Using SIESTA 5.4.2 at the PW91 level, we searched for the biaxial strain in the (001) plane giving IrTe2 (C2/m) a volume per atom of 25.21 Å³, within 0.03 Å³. Calculations can only be run at the following settings: -1, 0, +1 and +2 %.

A first calculation at 0 % yields 24.99 Å³. The value so far is too low. Since stretching a crystal usually gives it more volume, the next run uses +2 %, which gives 25.40 Å³. The last two points, joined by a straight line, meet the target at about +1.1 %. We used +1 %, the nearest setting, which gives 25.20 Å³. That is within the tolerance of the target, so the search stops here.